# Strain along [010] under uniaxial stress required for a target volume per atom in ZrGeO4 (Cmmm)

Calculations with WC in SIESTA 5.4.2 determine the strain along [010] under uniaxial stress at which ZrGeO4 (Cmmm) has a volume per atom of 11.441 Å³, to within 0.010 Å³. The available settings are limited to -1, 0, +1 and +2 %.

Run 1 at 0 % yields 11.243 Å³.

The value is too low. Since stretching a crystal usually gives it more volume, the next setting is +2 %, which gives 11.443 Å³.

This is within tolerance. The search ends.